The aim here is to find which of 13 crystals that contain gallium has a formation energy of -0.95 eV/atom within 0.04 eV/atom, calculating the formation energy with PBE in Quantum ESPRESSO for one candidate at a time. Previous calculations supply the volume per atom for all candidates, listed in the table that follows.

| candidate | structure | volume per atom (Å³) |
|---|---|---|
| NaLiGaH2 | I4mm | 13.03 |
| Ga4InAs5 | R3m | 24.90 |
| GaIn3Sb2As2 | R3m | 31.36 |
| ScAlGaN3 | P3m1 | 9.92 |
| Ga2In3SbAsP3 | Pm | 26.57 |
| AlGaIn2Se6 | R3 | 24.08 |
| GaInSb2 | P4/mmm | 26.11 |
| YAl2GaN4 | P3m1 | 12.68 |
| Y2GaH9 | P-3m1 | 15.84 |
| Al3Ga3PN5 | P3m1 | 12.49 |
| GaIn2N3 | P3m1 | 14.66 |
| LiGaO2 | P4_12_12 | 11.60 |
| ScGaN2 | P-4m2 | 13.19 |

Among crystals that contain gallium, a larger volume per atom has mostly gone along with a higher formation energy in earlier results, which served as a guide in this search.

Starting with NaLiGaH2, the calculation yields -0.14 eV/atom. Being too high, the result leads to ScAlGaN3, a candidate with a smaller volume per atom of 9.92 Å³. Its calculation gives -0.97 eV/atom. This crystal meets the target within the tolerance and ends the search.